The biaxial strain in the (001) plane at which NbCrF6 (I4/mmm) reaches a target mean nearest-neighbour distance

We look for the biaxial strain in the (001) plane that brings the mean nearest-neighbour distance of NbCrF6 (I4/mmm) to 2.0195 Å within 0.0030 Å, using PBE in VASP. The set of possible settings consists of 0, +1.5, +3 and +4.5 % and nothing in between.

The search begins at 0 %, which gives 1.9555 Å. We know that stretching a crystal usually moves its atoms apart. With the current value too low, this points to +1.5 %, which yields 1.9789 Å. The linear estimate from the last two runs points to about +4.1 %. We run at +4.5 %, the closest available setting, and obtain 2.0208 Å. We accept this result, since it falls within the tolerance around the target 2.0195 Å. The search ends after three runs.